## Finding the pressure that gives HgS (rock salt) a chosen density

We want to know at which pressure the density of HgS (rock salt) reaches 9.41 g/cm³, within 0.04 g/cm³. We answer this with PBE calculations in GPAW. Runs are available at 0, 2, 4, 6 and 8 GPa and at no other settings.

The search opens with a run at 6 GPa, which gives 9.60 g/cm³.

The value obtained so far is too high. Since pressure raises the density, the next run uses 4 GPa, which gives 9.39 g/cm³.

That meets the target: at 4 GPa the result is 9.39 g/cm³, found after two runs.

By interpolation between the runs, exactly 9.41 g/cm³ would fall at roughly 4.19 GPa.